Finding the pressure at which Na2SnPbO4 (P-6m2) reaches a target lattice parameter c

Which pressure gives Na2SnPbO4 (P-6m2) a lattice parameter c of 9.2140 Å, to within 0.0200 Å? This is determined by calculations with PBE in VASP. Only the settings 0, 2.5, 5 and 10 GPa are available for runs.

Run 1, at 2.5 GPa: 9.3155 Å. Pressure usually shortens the lattice parameters. With the value too high, 5 GPa is the next setting, and it yields 9.2069 Å.

This matches the target within tolerance. Two runs in total. Exactly 9.2140 Å corresponds to roughly 4.84 GPa, interpolated between the runs.